## Finding a target in-plane stress for AlCo2Pt (Pmmm) by varying the biaxial strain in the (100) plane

Our question is simple to state: what biaxial strain in the (100) plane brings the in-plane stress of AlCo2Pt (Pmmm) to -6.66 GPa, to within 0.70 GPa? Calculations with MACE-MPA-0 in MACE will tell us. Runs are available at -1.6, -0.8, +0.8 and +1.6 % and at no other settings.

The first run, at +0.8 %, gives 3.24 GPa.

It helps to recall that more stretching needs more tensile stress. With the value too high, this points us toward -1.6 %, which gives -6.74 GPa.

That result is close enough to -6.66 GPa, and we can stop.

For the exact value of -6.66 GPa, interpolation between the runs suggests about -1.581 %.